Tuning the mean nearest-neighbour distance of HfTi3O8 (Cmmm): a search over biaxial strain in the (010) plane

The aim is to find the biaxial strain in the (010) plane at which the mean nearest-neighbour distance of HfTi3O8 (Cmmm) reaches 1.966 Å, to within 0.002 Å. This is determined from calculations with PBE in CP2K 2026.2. Runs can be carried out at -1.5, -0.75, 0, +0.75 and +1.5 %, and nowhere in between.

At 0 %, the first calculation gives 1.975 Å.

At this stage the result is too high. It is known that stretching a crystal usually moves its atoms apart, so the search moved to −0.75 %, which gave 1.966 Å.

That is close enough to the target of 1.966 Å, and the search stops after two runs.